We are looking among 11 crystals that contain gallium for one with a transverse speed of sound of 3.041 km/s, give or take 0.040 km/s. Each candidate is calculated separately with MACE-MPA-0 in MACE. For all candidates the mean atomic mass is known in advance:

| candidate | mean atomic mass (u) |
|---|---|
| Sc3GaIn2N6 (Cm) | 43.19 |
| AlGa3SbP3 (P3m1) | 56.35 |
| Sc2AlGa3P5N (P31m) | 41.24 |
| GaIn2BiO6 (R3) | 60.43 |
| Y5GaN6 (P-6m2) | 49.86 |
| Al3Ga4BiAs6 (I-4m2) | 72.74 |
| Ga2CoNi (P4mm) | 64.27 |
| Zn2GaAgTe4 (I-42m) | 102.34 |
| Sc2Ga5InN8 (P-42m) | 41.59 |
| Ga3InP4 (Cm) | 55.99 |
| Ga4InP5 (R3m) | 54.86 |

Earlier results for crystals that contain gallium show that those with a higher mean atomic mass mostly have a lower transverse speed of sound. We use this to choose the next candidate. First up is AlGa3SbP3, which gives 2.911 km/s. That is too low, so the next pick has a lower mean atomic mass: Y5GaN6, at 49.86 u. It gives 3.113 km/s. A linear estimate through the last two points suggests a mean atomic mass near 52.17 u. Ga4InP5, with 54.86 u, is the nearest candidate left, and it gives 3.066 km/s. So this crystal is the one we were looking for.